Target: a lattice parameter c of 8.1217 Å for Sr2HfNbO6 (P4/mmm), within 0.0080 Å. Setting varied: pressure. Method: SevenNet-0 in SevenNet 0.13.0. Keep in mind that the calculations are available at 0, 3, 6 and 9 GPa and at no other settings.

The first run, at 0 GPa, gives 8.2363 Å. At this point the result is too high. It is known that pressure usually shortens the lattice parameters. Following that, the next run uses 6 GPa, and the value there is 8.1446 Å. The last step went the right way but not far enough. Going further, to 9 GPa, gives 8.1026 Å. No setting meets the tolerance. The target of 8.1217 Å lies between the results for 6 GPa and 9 GPa, which are neighbours among the available settings, but neither is close enough. The closest is 9 GPa, at 8.1026 Å. A straight line between the two results reaches the target at about 7.6 GPa.

Below is the complete list of runs, kept in the order in which they were done.

| pressure (GPa) | c (Å) |
|---|---|
| 0 | 8.2363 |
| 6 | 8.1446 |
| 9 | 8.1026 |